The search covers 13 crystals that contain calcium, and ends when a candidate with a volume per atom of 12.70 Å³, within 0.60 Å³, is found. Each PBE calculation is done in VASP. For each candidate, the mean atomic mass is known in advance:

```
candidate,structure,mean atomic mass (u)
CaGaSnH,P3m1,57.4
Ca2ZrSnO6,Pmm2,38.6
CaAl8Ni4,I4/mmm,37.7
CaV4Sb12,Im-3,100.3
CaCd2PbO4,P4/mmm,67.0
CaMnO2,R-3m,31.8
CaCdSn2,P4/mmm,97.5
CaSi,rock salt,34.1
CaPdCl6,R-3,44.9
CaMnPb2,I4/mmm,127.4
CaZrNbPbO6,F-43m,52.7
CaIn10Hg,P6/mmm,115.7
CaHoFe4Ge4,P4/mmm,71.9
```

In earlier results for crystals that contain calcium, those with a higher mean atomic mass have mostly had a larger volume per atom. This trend, which holds for crystals that contain calcium, is used to guide the choice.

The first calculation, for CaGaSnH, gives a volume per atom of 20.72 Å³. Since this lies above the target, the next candidate is CaMnO2, with a lower mean atomic mass of 31.8 u. It gives 12.54 Å³. This is the crystal being sought, so the search ends here.